**Selecting among crystals of space group I4_1/amd by volume per atom**

Among 11 crystals of space group I4_1/amd, we look for one with a volume per atom of 10.23 Å³, to within 0.60 Å³. Candidates are calculated one after another with PET-OMat-S in UPET. For all candidates, the mean atomic mass is known in advance:

```json
[
  {"candidate": "LiGaO2", "mean atomic mass (u)": 27},
  {"candidate": "MgZnO2", "mean atomic mass (u)": 30},
  {"candidate": "LiInO2", "mean atomic mass (u)": 38},
  {"candidate": "NaBiTe2", "mean atomic mass (u)": 122},
  {"candidate": "YAlN2", "mean atomic mass (u)": 36},
  {"candidate": "TaVC2", "mean atomic mass (u)": 64},
  {"candidate": "LiAlO2", "mean atomic mass (u)": 16},
  {"candidate": "LiTlO2", "mean atomic mass (u)": 61},
  {"candidate": "LaSi2", "mean atomic mass (u)": 65},
  {"candidate": "LiGe", "mean atomic mass (u)": 40},
  {"candidate": "Mg2AgSn2", "mean atomic mass (u)": 79}
]
```

Guide for the search: in earlier results for crystals of space group I4_1/amd, a higher mean atomic mass mostly came with a larger volume per atom.

We start with NaBiTe2 and obtain 33.39 Å³. This is too high, so the next candidate has a lower mean atomic mass: YAlN2, at 36 u. It gives 12.00 Å³. Linear estimate for the mean atomic mass: about 29 u. The nearest remaining candidate, MgZnO2 at 30 u, gives 9.92 Å³. Its value matches the target of 10.23 Å³ within the tolerance, so this is the crystal we were looking for.